The aim was to identify, among 11 point defects in crystals that contain gallium, a crystal whose maximum gap near the Fermi level is 2.2 eV to within 0.1 eV, with each candidate calculated in turn by LDA in VASP 6.6.1.

From earlier calculations, the distance to the site's neighbours is available for all candidates. These values are listed below.

| candidate | crystal structure | defect | mean distance to neighbours (Å) |
|---|---|---|---|
| Ga4AsP3 | P-4m2 | Zn-doped, cell of 32 atoms | 2.3555 |
| GaN | Cmc2_1 | Al-doped, +1.2% biaxial strain in the (11-20) plane, cell of 32 atoms | 1.8980 |
| AlGaO3 | R3c | 16.7% F | 2.1460 |
| Al4GaAs5 | Imm2 | 20% Ge | 2.4639 |
| Ga3As2P | P3m1 | Se-doped, cell of 36 atoms | 2.5145 |
| Al5GaSb6 | P3m1 | Si-doped, cell of 36 atoms | 2.6336 |
| MgScGaO4 | R3m | Pb-doped, cell of 28 atoms | 2.1544 |
| Al4Ga2As5P | P3m1 | Te-doped, cell of 36 atoms | 2.6828 |
| Mg2AlGa3O8 | Imm2 | Ge-doped, cell of 28 atoms | 2.0120 |
| Al2GaP3 | P3m1 | Zn-doped, cell of 24 atoms | 2.3315 |
| Al2Ga2InP5 | Imm2 | 25% Si | 2.2813 |

For point defects in crystals that contain gallium, earlier results indicate that the maximum gap near the Fermi level is mostly smaller where the distance to the site's neighbours is larger. We use this to guide the choice. For the first candidate, Se-doped Ga3As2P, the calculation gives 0.7 eV. Being too low, this led us to a candidate with a smaller distance to the site's neighbours, namely Ge-doped Mg2AlGa3O8 (2.0120 Å), for which the calculation gives 2.6 eV. A linear estimate from the last two results places the target near a distance to the site's neighbours of 2.1178 Å. The closest remaining candidate is AlGaO3 with 16.7% F, with 2.1460 Å. It gives 2.2 eV. With this result, the search has found the crystal it was looking for, after three runs.